We search for the biaxial strain in the (100) plane at which the density of SiGeSn (Cm) reaches 4.606 g/cm³ within 0.006 g/cm³, using SevenNet-l3i5 calculations in SevenNet. The available settings are limited to -0.8, 0, +0.8 and +1.6 %.

At +0.8 %, the first calculation yields 4.648 g/cm³.

The current value is too high. Since stretching a crystal usually lowers its density, the next run uses +1.6 % and gives 4.605 g/cm³. This satisfies the tolerance, and the search concludes.